**Crystals that contain sulfur: selection by minimum direct gap**

Among 10 crystals that contain sulfur, we look for one with a minimum direct gap of 5.163 eV ± 0.200 eV. Candidates are calculated one by one with rev-vdW-DF2 in Quantum ESPRESSO 7.5.

Known mean nearest-neighbour distances of the candidates, from earlier calculations:

| candidate | structure | mean nearest-neighbour distance (Å) |
|---|---|---|
| ZrHfS4 | P-3m1 | 2.56 |
| BeS | P-3m1 | 2.09 |
| BeS | wurtzite | 2.11 |
| Zr2Sn3Se5S5 | P3m1 | 2.64 |
| BePbS2 | P3m1 | 2.35 |
| CdSnS2 | R3m | 2.56 |
| Ga3In5S8 | P3m1 | 2.48 |
| SnS | Pnma | 2.65 |
| W2SeS3 | Cm | 2.44 |
| WSeS | Cm | 2.46 |

Since earlier results for crystals that contain sulfur mostly pair a larger mean nearest-neighbour distance with a smaller minimum direct gap, the search is guided by the mean nearest-neighbour distance.

Starting with SnS, the calculation gives 0.950 eV.

Since the value is too low, the next candidate has a smaller mean nearest-neighbour distance: BeS (wurtzite), with 2.11 Å. Result: 5.138 eV.

This crystal meets the target 5.163 eV, and the search ends.